The question here is at which strain along [1-100] under uniaxial stress the mean nearest-neighbour distance of ZrHfC2 (R-3m) reaches 2.3333 Å, within 0.0020 Å. Calculations with PBE in VASP 6.6.1 are used to answer it. Within this work, runs are possible at -3.6, -2.4, -1.2 and 0 % and at no other settings.

The first run, at -3.6 %, gives 2.2914 Å.

It is known that stretching a crystal usually moves its atoms apart. With the present value too low, the next run therefore uses -2.4 %, which yields 2.3046 Å.

Linear estimation from the last two runs gives about +0.2 %. Of the available settings, 0 % lies nearest, and it yields 2.3338 Å.

This is within the tolerance, so the search ends here.